### Reaching a target density in Ba2TiSnO6 (Fm-3m) by adjusting the strain along [110] under uniaxial stress

At what strain along [110] under uniaxial stress does the density of Ba2TiSnO6 (Fm-3m) come to 6.864 g/cm³, within 0.008 g/cm³? Calculations with PBEsol in GPAW 26.7.0 answer this. The available settings are limited to -4.5, -3, -1.5 and 0 %.

Our first try is at 0 %, which gives 6.707 g/cm³. Our current value is too low, and stretching a crystal usually lowers its density. The search therefore moves to −1.5 %, which gives 6.759 g/cm³.

Drawing a straight line through the last two results, we expect the target near −4.5 %. We take the closest available setting, −4.5 %, and get 6.860 g/cm³. That is within the tolerance, so the search ends here.